Among 8 crystals with the wurtzite structure, which one has a formation energy of -0.3214 eV/atom, to within 0.0200 eV/atom? Each candidate is calculated in turn with LAK, using VASP.

Earlier calculations give the volume per atom of each candidate, as listed in the table below.

| candidate | volume per atom (Å³) |
|---|---|
| BP | 11.81 |
| InP | 26.73 |
| InN | 16.17 |
| AlP | 20.77 |
| BN | 5.98 |
| InSb | 37.64 |
| InAs | 30.02 |
| SiSn | 28.38 |

Among crystals with the wurtzite structure, a larger volume per atom has mostly gone with a higher formation energy in earlier results. This helps us decide which candidate to try.

Our first candidate, InP, gives -0.4676 eV/atom.

Since the value is too low, we try InAs, whose volume per atom is larger at 30.02 Å³. The result is -0.4484 eV/atom.

The value lies below the target, and the next choice is therefore InSb, with a larger volume per atom of 37.64 Å³. Its result is -0.3286 eV/atom.

That is within the tolerance, so the search ends here after three runs.